Target: a volume per atom of 16.26 Å³, within 0.20 Å³, among 13 crystals of space group I4/mcm. Candidates are run one by one with PBE+U in VASP 6.6.1. The table gives the known mean atomic mass for every candidate.

| candidate | mean atomic mass (u) |
|---|---|
| Ca3VO4F | 28 |
| SrLa2MnO5 | 56 |
| Ca3NiO4F | 29 |
| SrCoF4 | 37 |
| Ba3MnO5 | 61 |
| SrLa2CoO5 | 56 |
| BaSr2VO5 | 49 |
| Ca3CoO4F | 29 |
| EuRh9Ge4 | 98 |
| PrEu4Si2Ge | 110 |
| EuCu9Si4 | 60 |
| Ca3CrO4F | 28 |
| Sr3CoO4F | 45 |

Earlier results show a pattern for crystals of space group I4/mcm. Those with a higher mean atomic mass mostly also have a larger volume per atom, which guides the next pick.

The first candidate is Ca3CoO4F. Its volume per atom comes out at 12.75 Å³.

That is too low, so a crystal with a higher mean atomic mass is next: BaSr2VO5, at 49 u. It gives 16.22 Å³.

This is the crystal the search was for, and no further candidate is checked.